Target: a lattice parameter c of 9.727 Å for Ga2In3Sb5 (C2), within 0.020 Å. To get there, the share of In replaced by Al is changed and each run is calculated in VASP 6.6.1 with PBEsol. We can set up runs at 0, 33.3, 66.7 and 100 % and at no other setting.

Beginning with 0 %, the value comes out at 10.027 Å. With the first run at the end of the range and the result too high, the search can only go one way. 33.3 % comes next and gives 9.914 Å. Straight-line estimate: 88 %. The run at 100 %, nearest to it, yields 9.719 Å. Target reached, and the search ends after three runs.